The task: find, among 8 crystals of space group R3m that contain germanium, a crystal whose maximum zone-centre phonon frequency without LO shift is 533.20 cm⁻¹, within 1.00 cm⁻¹. Each candidate gets its own Tersoff calculation in LAMMPS. Previous calculations supply the bulk modulus for all candidates, which the table shows.

| candidate | bulk modulus (GPa) |
|---|---|
| Si7Ge3 | 90.7 |
| Si3Ge7 | 81.9 |
| Si9Ge | 95.4 |
| Si9Ge5 | 89.5 |
| Si11Ge3 | 92.6 |
| Si5Ge9 | 83.1 |
| Si13Ge | 96.1 |
| SiGe9 | 77.8 |

Among crystals of space group R3m that contain germanium, a higher bulk modulus mostly goes with a higher maximum zone-centre phonon frequency without LO shift, according to earlier results. This guides our next pick.

The first candidate is Si11Ge3. It gives 528.55 cm⁻¹. Since the value lies below the target, we move to a higher bulk modulus and take Si9Ge, at 95.4 GPa. It yields 530.18 cm⁻¹. The value is too low. Next comes Si13Ge, whose bulk modulus of 96.1 GPa is higher, and it gives 532.55 cm⁻¹. This crystal meets the requirement, and we end the search.